**Dependence of the mean nearest-neighbour distance of NaCNO (R3m) on pressure**

Calculations with r2SCAN in GPAW are used to identify the pressure that brings the mean nearest-neighbour distance of NaCNO (R3m) to 1.4655 Å, within 0.0020 Å. Results can be obtained at 0, 2.5, 5 and 7.5 GPa, and at no other settings.

At 0 GPa, the first run produces a value of 1.5032 Å. The result so far is too high. The relation that pressure usually brings the atoms closer together determines the side on which the search continues, and the calculation at 2.5 GPa yields 1.4885 Å. The last two runs, joined by a straight line, indicate the target at roughly 6.4 GPa. The closest setting that can be used is 7.5 GPa, where the result is 1.4666 Å. The result is therefore close enough to the target of 1.4655 Å, and the search ends after three runs.